Question: at which biaxial strain in the (0001) plane does the volume per atom of CoRh (WC type) reach 12.89 Å³, within 0.03 Å³? Calculations with rev-vdW-DF2 in VASP answer it. Runs are possible only at the following settings: 0, +1, +2 and +3 %.

At 0 % the first run gives 12.52 Å³.

The result so far is too low. As stretching a crystal usually gives it more volume, the search moves to +2 %, which yields 12.87 Å³.

The result is close enough to 12.89 Å³, and the search is complete after two runs.